Calculations with PBEsol in GPAW are used to determine the biaxial strain in the (001) plane at which the mean nearest-neighbour distance of MnCu2SnS4 (I-42m) equals 2.3151 Å, within a tolerance of 0.0007 Å. Calculations can be carried out only at the following settings: 0, +0.75, +1.5 and +2.25 %.

The run at 0 % serves as a starting point and gives 2.3107 Å.

Because the current value is too low and stretching a crystal usually moves its atoms apart, the setting is moved accordingly. The run at +1.5 % gives 2.3195 Å.

A linear estimate from the last two runs places the target near +0.75 %. We therefore run at +0.75 %, the closest setting available, and obtain 2.3150 Å.

The result falls within the tolerance, and the search stops after three runs.